Search for the share of Si replaced by Ge that gives SiO2 (P4_12_12) the wanted effective hole mass

At which share of Si replaced by Ge does the effective hole mass of SiO2 (P4_12_12) reach 2.833 mₑ, within 0.010 mₑ? This was determined with PBEsol calculations in VASP. For every crystal, the structure entering these calculations had first been relaxed with PBE. Only the settings 0, 25, 50, 75 and 100 % were accessible in the calculations.

The search begins at 25 %, where the result is 2.342 mₑ. With the result too low and no direction yet known, a second calculation at 0 % gives 1.721 mₑ.

From a straight line through the two most recent results, the target should be met at roughly 45 %. At 50 %, the nearest available setting, the result is 2.622 mₑ. Moving in the same direction but further, to 75 %, yields 2.829 mₑ. This lies within the tolerance, so the search ends here.